The Young's modulus is to be 129 GPa, within 7 GPa, for one of 12 crystals of four elements. Candidates are calculated singly with PET-OMAD-S+D3(BJ), using UPET 0.3.1. From earlier calculations, the mean nearest-neighbour distances of the candidates are as follows.

| candidate | mean nearest-neighbour distance (Å) |
|---|---|
| WMoTeSe3 (Pmn2_1) | 2.537 |
| Al8Sb6AsP (Amm2) | 2.514 |
| ScBi2SbS6 (R3m) | 2.651 |
| In6SbAs3P2 (P31m) | 2.575 |
| AlGa2BP4 (P-42m) | 2.133 |
| AlInBN3 (Cm) | 1.726 |
| Mg2Cd3Hg3S8 (P222) | 2.454 |
| Al3GaAs2P2 (Pm) | 2.364 |
| Sc2GaIn2N5 (R3m) | 2.209 |
| AlIn2SbAs2 (Imm2) | 2.569 |
| Zn2SiGeP4 (I-4) | 2.269 |
| GaBiSO6 (P312) | 1.787 |

We are guided by earlier results for crystals of four elements: where the mean nearest-neighbour distance is larger, the Young's modulus is mostly lower.

Candidate 1 is AlInBN3, with a Young's modulus of 247 GPa. Above target, so the next candidate has a larger mean nearest-neighbour distance. This is Sc2GaIn2N5, at 2.209 Å, giving 262 GPa. Sc2GaIn2N5 does not follow the rule of thumb: its result lies further from the target. Other factors besides the mean nearest-neighbour distance matter, and we continue. Since the value exceeds the target, we choose a larger mean nearest-neighbour distance: In6SbAs3P2 (2.575 Å), which gives 65 GPa. From the last two results, a straight line places the target at about 2.456 Å in mean nearest-neighbour distance. We take Mg2Cd3Hg3S8 (2.454 Å) and obtain 43 GPa. Against expectation, Mg2Cd3Hg3S8 moved away from the target. The mean nearest-neighbour distance is therefore not decisive on its own. The search continues. Since the value falls short of the target, we choose a smaller mean nearest-neighbour distance: Zn2SiGeP4 (2.269 Å), which gives 128 GPa. The result agrees with the target of 129 GPa within the tolerance, so this is the crystal sought.